Calculations with PBEsol in GPAW 26.7.0 were used to determine at which thickness of a hydrogen-capped film with (110) faces the minimum direct gap of C (diamond) came to 2.101 eV, within 0.020 eV. The calculations were restricted to the settings 5, 10.1, 15.1 and 20.1 Å, and no other values were accessible.

A first run was made at 20.1 Å and gave 1.982 eV. At the outermost setting the value was too low. This left the settings on one side only, and of these 15.1 Å was taken next. It gave 2.022 eV. Continuing in the same direction as the last step, a run at 5 Å gave 2.343 eV. Since the target fell between the values at 5 Å and 15.1 Å, 10.1 Å was chosen next. It gave 2.100 eV. The search was complete after four runs, with 2.100 eV at 10.1 Å meeting the target of 2.101 eV.